# Finding the strain along [110] under uniaxial stress that gives TiVO4 (P-42_1m) a set volume per atom

At which strain along [110] under uniaxial stress would the volume per atom of TiVO4 (P-42_1m) come to 10.563 Å³, within 0.010 Å³? We answered this with PET-OMat-S runs in UPET 0.3.1. The search was limited to the settings for which runs were possible, namely -1, 0, +1 and +2 %.

A first run at 0 % gave 10.495 Å³. +1 % came next and gave 10.564 Å³. It was chosen because the value had been too low and stretching a crystal usually gives it more volume. This was within the tolerance, and the search ended after two runs. An interpolation between the runs placed exactly 10.563 Å³ at about +0.99 %.